## Finding the biaxial strain in the (110) plane that gives SrCu2O2 (I4_1/amd) a chosen density

For SrCu2O2 (I4_1/amd), we look for the biaxial strain in the (110) plane at which the density equals 5.461 g/cm³ within 0.007 g/cm³. Each run uses PET-OMat-S in UPET. The calculations cover only the settings -2, -1, 0, +1 and +2 %.

The first run, at −1 %, gives 5.502 g/cm³.
The value so far is too high. Since stretching a crystal usually lowers its density, the next run moves to +1 %, which gives 5.430 g/cm³.
A straight line through the two latest runs meets the target near +0.1 %. The closest setting on offer is 0 %. It returns 5.462 g/cm³.
This lies within the tolerance, and the search ends after three runs.